Screening of crystals of three elements for a chosen maximum zone-centre phonon frequency without LO shift

This search covers 13 crystals of three elements. It looks for a maximum zone-centre phonon frequency without LO shift of 437.67 cm⁻¹, within 20.00 cm⁻¹. Each run is an r2SCAN calculation in the unnamed plane-wave code for a single candidate.

Known values of the mean nearest-neighbour distance from earlier calculations are listed for all candidates.

```
candidate     structure  mean nearest-neighbour distance (Å)
Mg2SnO4          spinel                                 2.00
AlCuRh     half-Heusler                                 2.44
MgZn5Te6           Pmm2                                 2.66
Au2PdSn           P-6m2                                 2.75
Cu2AuSn            P3m1                                 2.60
SnPb3O4            I4mm                                 2.24
MgGeP2            I-42d                                 2.38
Fe2NiSn           F-43m                                 2.59
LiGaS2            I-42d                                 2.32
Ta2Nb3N5          P-6m2                                 2.22
AlGaBi2           I-42d                                 2.75
HfGeO4           Pmn2_1                                 1.94
TiTaGe2            Pmmm                                 2.78
```

The choice of candidates relies on earlier results for crystals of three elements. There, the maximum zone-centre phonon frequency without LO shift mostly falls as the mean nearest-neighbour distance rises. Those with a larger mean nearest-neighbour distance mostly have a lower maximum zone-centre phonon frequency without LO shift. The search starts with Fe2NiSn. The calculated maximum zone-centre phonon frequency without LO shift is 246.27 cm⁻¹. The value lies below the target. So the next candidate should have a smaller mean nearest-neighbour distance. LiGaS2 is chosen, at 2.32 Å. Its result is 379.52 cm⁻¹. The last two results define a straight line. It reaches the target near a mean nearest-neighbour distance of 2.20 Å. Ta2Nb3N5 is the nearest candidate left, at 2.22 Å. It gives 627.68 cm⁻¹. The target should lie near a mean nearest-neighbour distance of 2.30 Å, by a straight line through the last two results. SnPb3O4 has 2.24 Å, the nearest value left. The calculation gives 503.18 cm⁻¹. After four runs, the search is closed without a result. By the guiding rule and the values obtained, the wanted crystal should have a mean nearest-neighbour distance between 2.24 Å and 2.32 Å. No remaining candidate has a mean nearest-neighbour distance in that range. The nearest value came from LiGaS2, at 379.52 cm⁻¹.